We look for a crystal among 14 crystals of space group Pmn2_1 that contain silicon whose Young's modulus is 279.7 GPa, to within 7.0 GPa. Each candidate is calculated separately with MACE-MPA-0, using MACE 0.3.16. We begin from values obtained in earlier calculations. The formation energy of each candidate is shown below.

| candidate | formation energy (eV/atom) |
|---|---|
| Zr2Ni2SiGe | -0.8520 |
| Ti2Ni2SiGe | -0.7641 |
| Ni2SiGe | -0.4090 |
| Pt2SiGe | -0.5862 |
| TaNiSi2 | -0.3656 |
| CoCuSi2 | -0.2342 |
| Zr2SiPb | -0.3851 |
| TiTaCo2Si2 | -0.7939 |
| TiPtSi2 | -0.5687 |
| Pd2SiGe | -0.5006 |
| Fe2SiGe | -0.2082 |
| PdRuSi2 | -0.6103 |
| Ti2SiGe | -0.6631 |
| TiSiO4 | -2.9316 |

Among crystals of space group Pmn2_1 that contain silicon, a higher formation energy mostly goes with a lower Young's modulus, as earlier results show. We use this to choose which candidate to calculate.

For Pd2SiGe, the first candidate, the Young's modulus is 129.7 GPa. That is too low, so a crystal with a lower formation energy is next: TiTaCo2Si2, with a formation energy of -0.7939 eV/atom. It gives 284.2 GPa. TiTaCo2Si2 meets the target of 279.7 GPa with 284.2 GPa. The search took two runs.